This section determines the biaxial strain in the (001) plane at which the minimum direct gap of ZrO2 (P4_2/mnm) reaches 3.486 eV, within 0.004 eV. The answer is obtained from LDA calculations in FLEUR MaX-R8.1. Before these calculations, all structures were relaxed with PBEsol. The available runs are restricted to the settings 0, +1.2, +2.4 and +3.6 %.

A first calculation at 0 % gives 3.542 eV. Because the initial run was made at the extreme setting and its value was too high, the search could continue in one direction only. At +2.4 % the value is 3.484 eV.

This meets the target within the tolerance, and the search is concluded. An interpolation between the runs gives about +2.32 % for exactly 3.486 eV.